We look for the pressure at which the density of Sn (diamond) reaches 5.83 g/cm³, within 0.03 g/cm³, using AM05 in VASP 6.6.1. Only the settings 0, 2, 4 and 6 GPa are available for runs.

A first run at 0 GPa returns 5.59 g/cm³. It is known that pressure raises the density. As the current value is too low, the search moves to 4 GPa and obtains 6.07 g/cm³. A straight line through the last two runs reaches the target at about 2.0 GPa. The nearest available setting is 2 GPa, which gives 5.85 g/cm³. This lies within the tolerance of the target, so the search ends after three runs.